The question is which pressure brings the volume per atom of GaCuO2 (R3m) to 12.226 Å³, within 0.030 Å³. Runs with SevenNet-l3i5 in SevenNet are used to find it. Only the settings 0, 1.5, 3 and 6 GPa are accessible in the calculations.

At 0 GPa, the result is 12.387 Å³.

The value obtained so far was too high. It is known that pressure lowers the volume per atom. The next run therefore used 3 GPa, on the side this points to. It gave 12.067 Å³.

Following a straight line through the two latest results, the target should lie near 1.5 GPa. The run is made at 1.5 GPa and yields 12.216 Å³.

The result meets the target of 12.226 Å³ within the tolerance. No further run is needed, and the search ends after three runs.